## Finding the right volume per atom among crystals of three elements

Calculations with PBE in VASP 6.6.1, made one candidate at a time, are used to find which of 15 crystals of three elements reaches a volume per atom of 30.93 Å³, within 0.80 Å³. The mean atomic mass of each candidate is already known, and is listed below.

\begin{tabular}{lrr}
\hline
candidate & structure & mean atomic mass (u) \\
\hline
Zr2InS3 & P-3m1 & 66 \\
TaCuO3 & Cmcm & 58 \\
Fe2Ni3Pt3 & Cmmm & 109 \\
VInC2 & R3m & 47 \\
GePbC2 & P-4m2 & 76 \\
CuBiO2 & P4mm & 76 \\
K4CoSb2 & C222\_1 & 66 \\
GaIn3O6 & R-3 & 51 \\
K3BrCl2 & P-3m1 & 45 \\
MgZn5Te6 & Cm & 93 \\
Si5GeN8 & Pm & 23 \\
Sc2GaN3 & I4/mmm & 34 \\
CaTiO3 & R3m & 27 \\
La4Te3N2 & Pnnm & 107 \\
PdPtGe2 & P2\_1/c & 112 \\
\hline
\end{tabular}

Earlier results for crystals of three elements show that those with a higher mean atomic mass mostly have a larger volume per atom as well, which helps to guide the choice.

For K3BrCl2, the first crystal calculated, the volume per atom is 29.92 Å³. That is too low, so the next candidate should have a higher mean atomic mass: VInC2, with 47 u. It gives 14.10 Å³. The result for VInC2 is further from the target than before, against the rule of thumb, which means the mean atomic mass does not tell the whole story. The search goes on regardless. To bring the value up, the next choice has a higher mean atomic mass: La4Te3N2, at 107 u, giving 30.26 Å³. This crystal is the one the search set out to find.